Goal: a pressure of 0.4 GPa for Sr (Pm-3m), within 0.1 GPa, by tuning the volume per atom. Calculations: BLYP in the unnamed plane-wave code. For this, I am restricted to runs at 54.911, 57.407, 59.903, 62.399, 67.39 and 69.886 Å³.

The first run, at 59.903 Å³, gives 0.2 GPa.

Result is too low. From physics, a smaller volume means a higher pressure. Next I ran 54.911 Å³, and it gave 0.8 GPa.

The linear estimate from the last two runs is about 58.2 Å³. I used 57.407 Å³, the closest setting, and got 0.5 GPa.

That matches 0.4 GPa within tolerance. Done.